For Cu2Te (antifluorite), which pressure gives a lattice parameter a of 6.18 Å, within 0.01 Å? I find out by running PBE calculations in VASP 6.6.1. For this exercise, runs are possible at 0, 3, 6 and 9 GPa only.

I begin with 6 GPa, which yields 6.03 Å. The value so far is too low. Since pressure usually shortens the lattice parameters, I know which side to search on, and I try 0 GPa next. It gives 6.18 Å. This meets the target of 6.18 Å within the tolerance, and the search stops.